# Progress on a search of crystals of space group I4/mmm by net spin moment per atom

This search covers 14 crystals of space group I4/mmm. The aim is a net spin moment per atom of 0.9 μB, with a tolerance of 0.1 μB, and the net spin moment per atom is computed with PBE in SIESTA for one candidate at a time.

We start from the density of states near the Fermi level of each candidate, which earlier calculations provide:

```
candidate	DOS within 0.2 eV of the Fermi level (states/eV per atom)
Co2Cu	0.98
SrCo2As2	0.66
Sr2CrO4	0.39
CsMn2P2	0.64
Sr2RuS2O2	0.46
TiAl2Ni	1.00
BaMn2As2	0.70
CaCo2As2	0.55
Fe2NiO3	0.58
Co3Cu	1.26
Co	1.37
LaCo2P2	0.70
Co2NiCu	1.18
TiAu2	0.57
```

Among crystals of space group I4/mmm, a higher density of states near the Fermi level has mostly gone together with a larger net spin moment per atom in earlier results. That trend helps decide which candidate to try next. The search begins with Co, with a net spin moment per atom of 1.7 μB. Since the value is too high, we picked Co2Cu, which has a lower density of states near the Fermi level of 0.98 states/eV per atom. The result is 1.1 μB. Too high. We therefore moved to a lower density of states near the Fermi level and took BaMn2As2, with 0.70 states/eV per atom. It yields 0.8 μB. That matches the target of 0.9 μB within the tolerance, and the search ends after three runs.